For Ti2CN (P4/mmm), the Fermi velocity is to be brought to 6.11 ×10⁵ m/s, within 0.01 ×10⁵ m/s, by varying the strain along [100] under uniaxial stress. Calculations with PBE in CP2K 2026.2 supply the values. All structures had been relaxed with PBEsol before these calculations. Calculations are available only at -1, 0, +1 and +2 %.

The search begins at 0 %, which gives 6.08 ×10⁵ m/s. This is too low, and one run does not show which direction to take. A second run at -1 % gives 6.11 ×10⁵ m/s. With the target at 6.11 ×10⁵ m/s, the result falls within the tolerance. The search therefore stops.